Calculations with EAM in LAMMPS, done one candidate at a time, are used to find which of 10 crystals of space group Cmmm that contain nickel has a shear modulus of 63 GPa within 1 GPa. Earlier calculations give the mean nearest-neighbour distance of each candidate, as listed below.

```
candidate,mean nearest-neighbour distance (Å)
Co2NiPt3,2.606
NiAg7,2.823
CoNiPd2,2.637
Ni9PdPt2,2.525
Co2NiPd,2.582
Co3Ni2Pd5,2.636
FeNi7,2.491
Fe2NiPt,2.545
Fe3Ni2Pt,2.502
Fe5Co4Ni,2.454
```

Within crystals of space group Cmmm that contain nickel, earlier results link a larger mean nearest-neighbour distance to a lower shear modulus in most cases, which guides the choice of candidates. CoNiPd2 comes first. Its shear modulus is 56 GPa. With the result too low, Co2NiPd is chosen for its smaller mean nearest-neighbour distance of 2.582 Å. It returns 59 GPa. On a straight line through the previous two results, the target falls at a mean nearest-neighbour distance of about 2.509 Å. Next is Fe3Ni2Pt (2.502 Å), giving 45 GPa. With Fe3Ni2Pt, the result moves the wrong way, which shows that mean nearest-neighbour distance alone does not decide the outcome. Since the result falls short of the target, Fe5Co4Ni follows, its mean nearest-neighbour distance being smaller at 2.454 Å. The result is 63 GPa. Here the crystal that was looked for is found, and no further candidates are needed.